# A target electron affinity among films that contain silicon

The aim is a crystal with an electron affinity of 4.4 eV, within 0.1 eV, chosen from 10 films that contain silicon. Candidates are calculated one by one with PBEsol+D3(BJ) in GPAW. I should add that the structures themselves were relaxed earlier with PBEsol, not with the method used for these values. The table below lists the band gap of every candidate, taken from earlier calculations.

| candidate | crystal structure | film | band gap (eV) |
|---|---|---|---|
| ZnSiN2(11-20) | P3m1 | 4.6 Å | 1.16 |
| SiO2(110) | C222_1 | 4.3 Å | 5.86 |
| SnSiO4(100) | P-42_1m | 8.9 Å | 1.97 |
| Si3SnC4(11-20) | P3m1 | 8.0 Å | 0.29 |
| SiC(10-10) | P6_3mc | 10.7 Å, H-capped | 2.53 |
| MgSiAs2(110) | I-42d | 8.4 Å | 0.86 |
| Si3N4(0001) | P6_3/m | 7.3 Å | 1.94 |
| SiGeO4(100) | C2/m | 13.1 Å | 0.16 |
| Si2GeC(010) | Cm | 6.8 Å | 0.31 |
| ZnSiO3(100) | C2/m | 11.8 Å | 1.52 |

Among films that contain silicon, a larger band gap has mostly gone with a smaller electron affinity in earlier results, so I let that steer the search.

1. To begin, I calculate Si3SnC4(11-20) and obtain an electron affinity of 4.7 eV.
2. The result is too high. The next candidate should have a larger band gap, so I take MgSiAs2(110), with 0.86 eV, and obtain 4.3 eV.

That is within the tolerance, so this is the crystal I was looking for.